### Screening crystals of space group P4/mmm that contain platinum for a target net spin moment per atom

The task is to find a crystal with a net spin moment per atom of 2.07 μB among 10 crystals of space group P4/mmm that contain platinum. A result within 0.06 μB counts. We run WC in SIESTA, one candidate at a time. All structures had already been relaxed with PBEsol. The calculations here used those structures.

The table below lists the density of states near the Fermi level for each candidate. These values come from earlier calculations.

<table>
<tr><th>candidate</th><th>DOS within 0.2 eV of the Fermi level (states/eV per atom)</th></tr>
<tr><td>Fe2Ni3Pt</td><td>1.0</td></tr>
<tr><td>MnCo3Pt2</td><td>1.1</td></tr>
<tr><td>FeNi6Pt</td><td>1.2</td></tr>
<tr><td>Fe3Co2Pt</td><td>0.7</td></tr>
<tr><td>CoNi6Pt</td><td>1.4</td></tr>
<tr><td>MnFe3Pt2</td><td>0.7</td></tr>
<tr><td>MnNi6Pt</td><td>1.5</td></tr>
<tr><td>Ni6PdPt</td><td>1.6</td></tr>
<tr><td>NiPt</td><td>1.5</td></tr>
<tr><td>MnNi3Pt2</td><td>1.2</td></tr>
</table>

Among crystals of space group P4/mmm that contain platinum, a higher density of states near the Fermi level mostly goes with a smaller net spin moment per atom. This guides our choice.

We start with CoNi6Pt. The result is 0.75 μB.

With the result below the target, the search moved to MnFe3Pt2, whose density of states near the Fermi level is lower at 0.7 states/eV per atom, and obtained 2.05 μB.

So this is the crystal that matches the target of 2.07 μB. The search ends.